This section follows a search for the share of Cl replaced by I that brings the lattice parameter c of CsAuCl3 (I4/mmm) to 11.95 Å, with a tolerance of 0.05 Å, based on PBEsol runs in GPAW. Runs are available at 0, 33.3, 66.7, 83.3 and 100 % and at no other settings, which means the setting in question can only be one of these.

The first run, at 33.3 %, gives 11.00 Å. Being too low, this value calls for a second run to settle the direction, made at 83.3 % and giving 11.51 Å. Continuing in the same direction, the next run at 100 % gives 11.93 Å. This lies within the tolerance, so the search ends here after three runs.